### Worked example: the strain along [1-100] under uniaxial stress at which Bi2Te3 (R-3m) reaches a given mean nearest-neighbour distance

The task is to find the strain along [1-100] under uniaxial stress at which Bi2Te3 (R-3m) has a mean nearest-neighbour distance of 3.073 Å, within 0.001 Å. Each trial is an r2SCAN+D3(BJ) calculation in the unnamed code. It should be borne in mind that the computations are limited to -3.6, -2.4, -1.2 and 0 %.

At 0 % the calculation gives 3.098 Å. Our value is too high at this stage. Since stretching a crystal usually moves its atoms apart, the next setting to try is -2.4 %, and it gives 3.081 Å.

The straight line through the last pair of points crosses the target at about -3.5 %, so the next run is at -3.6 %, the nearest setting. It yields 3.073 Å. This lies within the tolerance, so we are finished after three runs.

The runs described above are listed in the table below, in the order in which they were carried out.

```
strain (%),mean nearest-neighbour distance (Å)
0,3.098
-2.4,3.081
-3.6,3.073
```